Minimum direct gap of GaSe (R3m) tuned by strain along [11-20] under uniaxial stress

Task: find the strain along [11-20] under uniaxial stress at which the minimum direct gap of GaSe (R3m) reached 1.844 eV, within 0.010 eV. Calculations were run with r2SCANh in VASP. Structures used here came from an earlier relaxation with HSE06+D3. Runs were possible only at 0, +0.5, +1 and +1.5 %.

The series began at 0 %, with a result of 1.966 eV. The first run had used a setting at one end of the range, and its result was too high. Only settings on one side were left, so +0.5 % came next. It gave 1.928 eV. Fitting a straight line to the last two runs gave about +1.61 %. The closest setting on hand, +1.5 %, was run next and gave 1.823 eV. The target lay between the results at +0.5 % and +1.5 %, so the next run was at +1 %, between them. It gave 1.875 eV. Between the neighbouring settings +1 % and +1.5 % the result crossed the target, 1.844 eV, but neither run landed within the tolerance. Best result: +1.5 %, giving 1.823 eV. A straight-line estimate placed the target near +1.30 %.

The table below records every run, in the order in which it was carried out.

```
strain (%)  minimum direct gap (eV)
0                             1.966
0.5                           1.928
1.5                           1.823
1                             1.875
```